**Biaxial strain in the (100) plane and the mean nearest-neighbour distance of CdHg2S3 (Cm)**

We seek the biaxial strain in the (100) plane at which CdHg2S3 (Cm) has a mean nearest-neighbour distance of 2.5180 Å, within 0.0020 Å. The answer comes from Stillinger-Weber calculations in LAMMPS. The available settings are -3, -2, -1 and 0 %. No others can be used.

First, a run at 0 %. It gives 2.5308 Å. A value that is too high calls for a change of setting. Since stretching a crystal usually moves its atoms apart, the change went toward -1 %. This gave 2.5167 Å. This is within the tolerance, and the search ends. The runs suggest, by interpolation, that 2.5180 Å is reached exactly at about -0.91 %.